The Young's modulus of crystals of space group P2/m and the search for a match

Among 9 crystals of space group P2/m, we look for one with a Young's modulus of 55 GPa, within 9 GPa. The Young's modulus is calculated for one candidate at a time with PET-OMAD-S in UPET 0.3.1.

The starting point is the mean nearest-neighbour distance of each candidate, which earlier calculations have already supplied:

```
candidate,mean nearest-neighbour distance (Å)
Mg2ZnGe3S6,2.60
Al6Cu2Ag,2.51
Li2ScTaS4,2.51
Li2ScTaSe4,2.64
Sc4Ga3InN8,2.13
ZrW3O8,1.98
Sn6Te5Se,3.08
Li2ScTaTe4,2.83
WMo3N4,2.16
```

Among crystals of space group P2/m, a larger mean nearest-neighbour distance has mostly gone together with a lower Young's modulus in earlier results, and the search makes use of this. The calculation for Li2ScTaS4, the first candidate, gives 104 GPa. The result is above the target. Turning to a crystal with a larger mean nearest-neighbour distance, we pick Li2ScTaSe4 (2.64 Å) and get 87 GPa. Joining the last two results with a straight line points to a mean nearest-neighbour distance near 2.88 Å. The closest remaining candidate is Li2ScTaTe4, at 2.83 Å, which yields 69 GPa. A straight line through the last two results puts the target at a mean nearest-neighbour distance of about 2.98 Å. Of the candidates left, Sn6Te5Se comes nearest (3.08 Å), and it gives 56 GPa. With this, the target of 55 GPa is met within the tolerance, and the search among the crystals is over.